Problem: find the pressure for which the lattice parameter a of YScAl2O6 (R32) equals 5.143 Å within a tolerance of 0.002 Å. Calculations use PBEsol in Quantum ESPRESSO. Consider only 0, 1.5, 3, 4.5 and 6 GPa, since runs at any other setting are not possible here.

The first run, at 0 GPa, gives 5.182 Å.

The value so far is too high. Since pressure usually shortens the lattice parameters, the next setting is 3 GPa. It gives 5.161 Å.

A straight line through the last two runs reaches the target at about 5.6 GPa. The nearest available setting is 6 GPa, which gives 5.142 Å.

This lies within the tolerance, and the search ends.